### Finding a crystal with a given electron affinity among films that contain tin

Among 11 films that contain tin, we looked for an electron affinity of 3.2 eV, within 0.1 eV. The electron affinity was computed with LDA in SIESTA for one candidate at a time. Before these calculations, the structures were relaxed with PBEsol.

We list below the band gap of each candidate. The values come from earlier calculations.

| candidate | crystal structure | film | band gap (eV) |
|---|---|---|---|
| SnO2(001) | Pbcn | 7.9 Å | 0.55 |
| GeSnTeSe(11-20) | R3m | 4.2 Å | 0.83 |
| Si3Sn(11-20) | P3m1 | 6.0 Å, H-capped | 2.00 |
| Si3Ge2Sn(11-20) | P3m1 | 8.0 Å, H-capped | 1.12 |
| GeSn(11-20) | R-3m | 6.5 Å, H-capped | 0.86 |
| Si2GeSn(11-20) | P3m1 | 6.1 Å, H-capped | 2.01 |
| SiSn(010) | Amm2 | 8.4 Å, H-capped | 1.14 |
| Hf2CoAuSn2(11-20) | R3m | 4.4 Å | 0.17 |
| GeSnTe2(110) | P4/mmm | 6.1 Å | 0.34 |
| Mg2SiSnN4(100) | I-4 | 4.7 Å | 0.89 |
| Si5Sn(100) | I-4m2 | 4.0 Å, H-capped | 1.45 |

Among films that contain tin, a larger band gap mostly goes with a smaller electron affinity, according to earlier results. This trend guided the search.

GeSnTe2(110) was calculated first. It gives 3.8 eV. To lower the result, we chose GeSnTeSe(11-20), whose band gap is larger (0.83 eV). This gives 4.0 eV. The result for GeSnTeSe(11-20) moved away from the target, against the rule of thumb. The band gap is not all that counts. To lower the result, we chose Si5Sn(100), whose band gap is larger (1.45 eV). This gives 3.4 eV. The result exceeds the target. Si3Sn(11-20), with its larger band gap of 2.00 eV, gives 3.2 eV. Its value matches 3.2 eV within the tolerance, so this crystal is the one we looked for.